The question here is at which pressure the elastic constant C11 of AlSb (zinc blende) reaches 82.8 GPa, within 0.4 GPa. We answer it with PBEsol calculations in Quantum ESPRESSO 7.5. We can run the calculation at 0, 0.5, 1 and 2 GPa, and at no other setting.

The first run, at 1 GPa, gives 85.0 GPa.

This is too high, and one run does not tell us which way to go, so a second run is made at 0.5 GPa. It gives 83.0 GPa.

Since this is within the tolerance, we stop here.